# Target minimum direct gap for Re3Te2Se2Br (single layer): search over biaxial strain in its plane

The biaxial strain in its plane is sought at which Re3Te2Se2Br (single layer) has a minimum direct gap of 1.072 eV, to within 0.004 eV. The minimum direct gap is calculated with revTPSS using VASP. All structures were relaxed with PBE before these calculations. Runs can be performed at 0, +0.5, +1 and +1.5 %, and at no other setting.

The search starts at 0 %, with a result of 1.042 eV.

The first run used the extreme setting at one end of the available range, and its value was already too low. Only settings on one side of it could therefore raise the value, and the next run used +0.5 %, which gave 1.073 eV. The deviation from the target is within the tolerance. The search therefore ends.